The candidates are 11 crystals of four elements, and the target is a mean nearest-neighbour distance of 1.91 Å, within 0.03 Å. Calculations with mBEEF in VASP treat them one at a time.

For all candidates, the mean atomic mass is available beforehand:

```
candidate             mean atomic mass (u)
BaCaTa2O6 (P4/mmm)                      64
Cs8TeSeS2 (C2/m)                       111
ZnGeSbP (I2_12_12_1)                    73
Ca2NiPtO6 (P-3m1)                       43
AlCd2AgO4 (I-42m)                       53
BaSrPb2O6 (Imm2)                        74
Cu2ZnSnSe4 (I-4)                        78
Sr2TaFeO6 (P4/mmm)                      51
Al4CN2O (I-42m)                         20
GaAg2BS4 (I-4)                          53
BaNa2SiTe4 (I-42m)                      90
```

Earlier results for crystals of four elements show that those with a higher mean atomic mass mostly have a larger mean nearest-neighbour distance, and this guides the choice of candidates.

1. For ZnGeSbP, the first candidate, the result is 2.45 Å.
2. With the result above the target, the search moves to a lower mean atomic mass and takes Ca2NiPtO6 (43 u), which gives 2.01 Å.
3. Since the result exceeds the target, the next choice is Al4CN2O, whose mean atomic mass of 20 u is lower. It yields 1.90 Å.

This is the crystal that matches 1.91 Å, found after three runs.